The question was which of 15 crystals of space group Immm comes to a maximum zone-centre phonon frequency without LO shift of 210.73 cm⁻¹, within 20.00 cm⁻¹. I calculated the maximum zone-centre phonon frequency without LO shift one candidate at a time with MACE-MPA-0 in MACE. Earlier calculations give the bulk modulus for every candidate, and I have collected these in the following table.

```
candidate,bulk modulus (GPa)
Mn2Ni5,150.35
MgPb2Se2S,47.63
Nb2VCN2,246.37
Nb2PtSi2,250.94
HfV3O8,217.40
SiSn3O8,188.39
La3Ge2N3O4,156.25
HfSi2SnO8,226.13
Mn2Co3,96.78
Fe3Pt2,205.59
NbCr2N3,229.31
Hf2GeSnO8,184.59
Ni2Cu3,149.00
CoPd2Si6,143.65
Cd5SeS4,67.28
```

The choice was guided by earlier results for crystals of space group Immm, where those with a higher bulk modulus mostly also have a higher maximum zone-centre phonon frequency without LO shift.

The search began with CoPd2Si6, at 331.20 cm⁻¹.

Being too high, the result pointed to a crystal with a lower bulk modulus. That was Cd5SeS4, at 67.28 GPa, with a result of 234.35 cm⁻¹.

From a straight line through the last two results I estimated a bulk modulus of about 48.65 GPa, and MgPb2Se2S, at 47.63 GPa, was the closest one still untried. Its result was 217.20 cm⁻¹.

That makes this crystal the one being looked for, and the search stops here.